Goal: a gap between filled and empty levels of 0.23 eV, to within 0.02 eV. The candidates are 13 vanadium-doped crystals. PBE calculations in GPAW 26.7.0 are run for one at a time. The distance to the site's neighbours of every candidate is known from earlier calculations. Here they are.

| candidate | crystal structure | defect | mean distance to neighbours (Å) |
|---|---|---|---|
| BaSrTi2O6 | P4mm | V-doped, cell of 30 atoms | 1.9661 |
| TiO2 | Pnma | V-doped, cell of 24 atoms | 1.8786 |
| Si2Ge3SnN8 | Pm | V-doped, cell of 28 atoms | 1.8742 |
| Sr2TiSnO6 | I4/m | V-doped, cell of 40 atoms | 1.9659 |
| CrGeTe3 | – | V-doped, sheet, cell of 30 atoms | 2.7987 |
| Ge3N4 | P6_3/m | V-doped, cell of 28 atoms | 1.8688 |
| Ti2Si3C5 | P3m1 | V-doped, cell of 30 atoms | 1.9308 |
| HfTi3O8 | Cmmm | V-doped, cell of 24 atoms | 1.9582 |
| Hf2Nb4C5 | C2 | V-doped, cell of 33 atoms | 2.1680 |
| Ti2Pt2SiGe | R3m | V-doped, −0.8% biaxial strain in the (0001) plane, cell of 24 atoms | 2.7979 |
| GaF3 | R-3c | V-doped, cell of 32 atoms | 1.9586 |
| MoP2 | P6_3/mmc | V-doped, cell of 24 atoms | 2.3745 |
| MoSeS | – | V-doped, sheet, cell of 36 atoms | 2.4372 |

Among vanadium-doped crystals, a larger distance to the site's neighbours mostly goes with a smaller gap between filled and empty levels. Earlier results show this. We use it to pick the next candidate.

The first candidate is V-doped BaSrTi2O6. Its gap between filled and empty levels comes out at 0.00 eV. This falls short. A smaller distance to the site's neighbours should help, so V-doped Ge3N4 is tried. Its distance to the site's neighbours is 1.8688 Å, its result 0.23 eV. It meets the tolerance. This crystal is the answer, found after two runs.